Screening crystals that contain copper for a target mean nearest-neighbour distance

The question is which of 8 crystals that contain copper has a mean nearest-neighbour distance of 2.47 Å, to within 0.01 Å. Candidates are calculated one after the other with PBEsol in the unnamed plane-wave code. The mean atomic mass of each candidate needs no new calculation. It is given in the table below.

```
candidate              mean atomic mass (u)
Mg2ZnCuO4 (Pm)                         30.2
Cu3Pt (Fm-3m)                          96.4
CuAgBr2 (R-3m)                         82.8
Nb3Co6CuW3 (Cm)                        96.0
Cu2GeTeS2 (Imm2)                       65.2
CuAgPt (half-Heusler)                 122.2
Cu2RhIr (P3m1)                        105.6
Na2Cu4S3 (C2/m)                        44.0
```

Earlier results for crystals that contain copper show that a higher mean atomic mass mostly goes with a larger mean nearest-neighbour distance. This trend guides the choice of candidates.

For the first candidate, Cu2RhIr, the mean nearest-neighbour distance is 2.57 Å. The result is above the target. Moving to a lower mean atomic mass leads to Nb3Co6CuW3, whose mean atomic mass is 96.0 u. The calculation gives 2.47 Å. This is the crystal that was looked for. No further candidate needs to be examined.